Setting the lattice parameter c of Hf3Nb2N5 (R-3m): a search over pressure

Search over pressure for Hf3Nb2N5 (R-3m). Goal: lattice parameter c 38.3948 Å ± 0.0300 Å. Each run uses PET-OMAD-S in UPET. The available settings are limited to 0, 3, 6 and 12 GPa.

The search begins at 0 GPa, with a result of 38.5265 Å.
The last result was too high. Given that pressure usually shortens the lattice parameters, 6 GPa is chosen next. It yields 38.2711 Å.
By a linear estimate the target lies at about 3.1 GPa. The next run is at the nearest available setting, 3 GPa: 38.3973 Å.
The target was 38.3948 Å. This result is within tolerance, and the search stops here.